There are 10 films with (11-20) faces to choose from. We want a work function of 4.5 eV, with a tolerance of 0.1 eV. Quantum ESPRESSO computes one candidate at a time with PBE.

The mean nearest-neighbour distances below are taken from earlier calculations, one per candidate.

| candidate | crystal structure | film | mean nearest-neighbour distance (Å) |
|---|---|---|---|
| GaSe(11-20) | NiAs type | 13.4 Å | 2.697 |
| HfMoN2(11-20) | P-6m2 | 7.3 Å | 2.053 |
| TaNbCN(11-20) | P3m1 | 4.5 Å | 2.105 |
| LuSi2(11-20) | P6/mmm | 10.2 Å | 2.543 |
| ScV2BrN2(11-20) | P-6m2 | 7.8 Å | 2.065 |
| NiRu(11-20) | R-3m | 7.9 Å | 2.492 |
| ZrMoN2(11-20) | P-6m2 | 7.5 Å | 2.110 |
| CoRh(11-20) | WC type | 5.3 Å | 2.468 |
| ZrTaCN(11-20) | P3m1 | 9.4 Å | 2.156 |
| Sc2Al(11-20) | P6_3/mmc | 12.2 Å | 2.906 |

For films with (11-20) faces, mean nearest-neighbour distances and work functions mostly rise together in earlier results. So a larger mean nearest-neighbour distance points to a larger work function. The choice follows this rule. We start with ZrMoN2(11-20). The result is 3.7 eV. Too low. The next candidate needs a larger mean nearest-neighbour distance. We take NiRu(11-20), at 2.492 Å. The result is 4.5 eV. This crystal is the one we were looking for. The search ends.